## A crystal of specified volume per atom from crystals that contain cobalt

The 12 crystals that contain cobalt are searched for a volume per atom of 11.1 Å³, within 0.1 Å³, by calculating one candidate at a time with PET-OMat-S in UPET 0.3.1.

Known mean atomic mass of the candidates:

\begin{tabular}{lrr}
\hline
candidate & structure & mean atomic mass (u) \\
\hline
Co6AgIr & P-3m1 & 81.7 \\
ScHfCo2 & Pm-3m & 85.3 \\
Co2Cu & P2/m & 60.5 \\
DyFeCo4 & P-6m2 & 75.7 \\
Co5Pd3 & C2/m & 76.7 \\
MnFeCo6 & Pmm2 & 58.0 \\
Fe2CoNi2 & I4mm & 57.6 \\
TaNb3Co8 & R3m & 77.6 \\
Co2NiCu2Ru3 & C222 & 75.9 \\
Al4CoNi2Ru & Pmmm & 48.2 \\
Ti4Co5Ni & P4/mmm & 54.5 \\
Co3B & P-3m1 & 46.9 \\
\hline
\end{tabular}

In earlier results for crystals that contain cobalt, the volume per atom is mostly larger where the mean atomic mass is higher. Candidates are chosen accordingly.

1. Starting with MnFeCo6 gives 10.7 Å³.
2. Since the value is too low, the search moves to a higher mean atomic mass: DyFeCo4 (75.7 u), giving 13.9 Å³.
3. A straight line through the last two points calls for a mean atomic mass of about 60.2 u. Co2Cu, whose mean atomic mass is 60.5 u, comes nearest and gives 11.2 Å³.

The result is within the tolerance, and this crystal is the one sought.